My aim is a crystal among 11 crystals that contain magnesium with a shear modulus of 34.54 GPa, give or take 0.90 GPa. I run PET-OMat-S calculations in UPET for one candidate after another. Here are the known values of the volume per atom for the candidates, taken from earlier calculations.

| candidate | structure | volume per atom (Å³) |
|---|---|---|
| RbMg4ScAs4 | P2/m | 24.3 |
| Mg4CdSe4S | Imm2 | 26.8 |
| Mg6CdTe4Se3 | R3m | 31.4 |
| Mg3P2 | P-3m1 | 19.6 |
| SrMg2Bi2 | P-3m1 | 32.9 |
| MgCoO2 | P3m1 | 12.3 |
| Mg2Cd2Te3Se | Pmm2 | 33.5 |
| MgNi3O4 | Pm-3n | 9.8 |
| Mg2BeCd2Te5 | R3m | 32.8 |
| MgAu3 | Cu3Au type | 17.8 |
| MgSnO3 | R-3 | 11.7 |

To choose the next candidate, I relied on earlier results for crystals that contain magnesium: in these, a larger volume per atom mostly comes with a lower shear modulus. The first calculation, for MgAu3, gives 19.59 GPa. The value is below the target. I therefore chose MgNi3O4, with its smaller volume per atom of 9.8 Å³, and got 34.17 GPa. This crystal is the one that matches the target of 34.54 GPa, so the search is complete.